At what pressure does NbCrN2 (R-3m) reach a lattice parameter a of 2.997 Å, within 0.002 Å? Calculations with PBEsol in Quantum ESPRESSO can answer that, as follows. Of all the settings one might want, only 0, 5, 10, 15 and 20 GPa can actually be computed.

I started at 10 GPa, which gives 3.013 Å.

The value so far is too high. Since pressure usually shortens the lattice parameters, the next setting to try is 15 GPa, which gives 3.003 Å.

The linear estimate from the last two runs is about 18.0 GPa. The nearest setting I can use is 20 GPa, and it gives 2.993 Å.

No setting hits the target. The target of 2.997 Å lies between the results for 15 GPa and 20 GPa, which are neighbouring settings, but neither result is within tolerance. The closest is 20 GPa, with 2.993 Å. A straight line between the two results reaches the target at about 18.0 GPa.